The task is to find the strain along [001] under uniaxial stress at which the volume per atom of Ge3SnO8 (P2) reaches 9.811 Å³, within 0.007 Å³. r2SCAN calculations in VASP 6.6.1 provide the answer. The available runs cover -2, -1, 0, +1 and +2 % and no settings in between.

The first run, at 0 %, gives 9.865 Å³. The current result is too high, and stretching a crystal usually gives it more volume. The search therefore tries -2 % next and obtains 9.793 Å³. With the target bracketed by -2 % and 0 %, the next setting is -1 %. It returns 9.828 Å³. The available settings do not include one that hits the target. Settings -2 % and -1 % are adjacent and their results enclose 9.811 Å³, but both miss the tolerance. Setting -1 % gives the closer value, 9.828 Å³. A straight line through the two results crosses the target at about -1.5 %.